The target is a mean nearest-neighbour distance of 2.148 Å ± 0.001 Å for PbTiO3 (cubic perovskite). The pressure is varied and each setting is evaluated with PBE in Quantum ESPRESSO 7.5. Calculations are available only at the following settings: 0, 2.5, 5 and 7.5 GPa.

Starting at 2.5 GPa, the calculation returns 2.138 Å.

The result so far is too low. Given that pressure usually brings the atoms closer together, 0 GPa is chosen next and yields 2.148 Å. With this result inside the tolerance, the search concludes after two runs.